Among 8 crystals of space group Cm that contain copper, I searched for one with a mean nearest-neighbour distance of 2.48 Å, within 0.02 Å. The calculations used PET-OMat-S in UPET, one candidate per run.

For all candidates, the mean atomic mass is known beforehand:

| candidate | mean atomic mass (u) |
|---|---|
| In3CuSn | 105.34 |
| GaCuHg2Se3S | 100.43 |
| Al5Cu3AgAu | 63.04 |
| CoCu5Pt | 81.68 |
| CdCu2PbTeS3 | 83.81 |
| ZnCdCu2O4 | 46.11 |
| CoNi2Cu3 | 61.16 |
| CdCu4O5 | 44.66 |

I went by a trend seen in earlier results for crystals of space group Cm that contain copper. Those with a higher mean atomic mass mostly have a larger mean nearest-neighbour distance.

CoCu5Pt came first. Its mean nearest-neighbour distance is 2.53 Å.

The result is above the target. I moved to a crystal with a lower mean atomic mass, CoNi2Cu3 with 61.16 u. It comes out at 2.42 Å.

The value is too low. Next came Al5Cu3AgAu, with a higher mean atomic mass of 63.04 u. That gives 2.51 Å.

The short answer is that the search found nothing. In total it took three runs. Based on what we computed and on the search rule, the mean atomic mass we need lies between 61.16 u and 63.04 u. I went through the candidates we had not tried yet. None of them has a mean atomic mass in that range. The best we got was 2.51 Å, for Al5Cu3AgAu.